## Search for the biaxial strain in the (001) plane that gives Ti2NbWO8 (Cm) the wanted volume per atom

Here the question is at what biaxial strain in the (001) plane the volume per atom of Ti2NbWO8 (Cm) comes to 12.45 Å³ within 0.01 Å³, and it is answered by PBEsol calculations run in the unnamed plane-wave code. At -0.5, 0, +0.5 and +1 %, and at no other setting, runs could be performed.

The search begins at 0 %, where the result is 12.28 Å³. The value obtained so far is too low. Since stretching a crystal usually gives it more volume, the next run uses +0.5 %, which gives 12.36 Å³. From a straight line through the two most recent results, the target should be met at roughly +1.06 %. At +1 %, the nearest available setting, the result is 12.45 Å³. Since this is within the tolerance, no further runs are needed, and the search is complete after three runs.

Below, the complete set of runs described in this section is given in the sequence in which they were made.

```
strain (%)  volume per atom (Å³)
0                          12.28
0.5                        12.36
1                          12.45
```